### The in-plane stress of Te (P3_221) as a function of the biaxial strain in the (0001) plane

The question here is which biaxial strain in the (0001) plane brings the in-plane stress of Te (P3_221) to −0.42 GPa within 0.08 GPa, and we address it with PBE+D3(BJ) in VASP 6.6.1. Runs were possible at -2, -1, +1 and +2 % and at no other settings, which limits the question to these points.

At +1 %, the initial run gives 0.39 GPa.

The value so far was too high. Because more stretching needs more tensile stress, the next run used −1 %, which gave −0.44 GPa. This lies within the tolerance, so the search ends here.